Which pressure gives Ru (hcp) a volume per atom of 13.52 Å³, within 0.01 Å³? This is found by calculation, with EAM in LAMMPS 22 Jul 2025. No setting other than 0, 2, 4, 6 and 8 GPa can be run.

First run at 6 GPa: the result is 13.44 Å³.

The value so far is too low. Since pressure lowers the volume per atom, the next setting is 4 GPa, on the side this points to. It gives 13.47 Å³.

On a linear estimate the target lies at about 0.7 GPa. The nearest setting that can be used is 0 GPa. It gives 13.58 Å³.

The last two runs, joined by a straight line, point to about 2.2 GPa. The run is made at 2 GPa, the nearest setting, and gives 13.51 Å³.

The result is within the tolerance. The search is complete after four runs.

The runs so far, listed in the order in which they were carried out.

```
pressure (GPa)  volume per atom (Å³)
6                              13.44
4                              13.47
0                              13.58
2                              13.51
```